# Finding the pressure that gives MgAl2C2 (P-3m1) a chosen isotopically pure lattice thermal conductivity at 300 K

For MgAl2C2 (P-3m1), we search for the pressure that brings the isotopically pure lattice thermal conductivity at 300 K to 19.8 W/(m K), accepting any result within 0.3 W/(m K). All runs use PET-OMat-S in UPET. Runs are available at 0, 2, 4 and 8 GPa and at no other settings.

The search opens with a run at 4 GPa, which gives 21.5 W/(m K). That is above the target. To learn which way to go we need a second point, and at 0 GPa the result is 18.1 W/(m K). The linear estimate from the last two runs is about 2.0 GPa. The nearest setting we can use is 2 GPa, and it gives 19.9 W/(m K). This is within the tolerance, so the search is complete.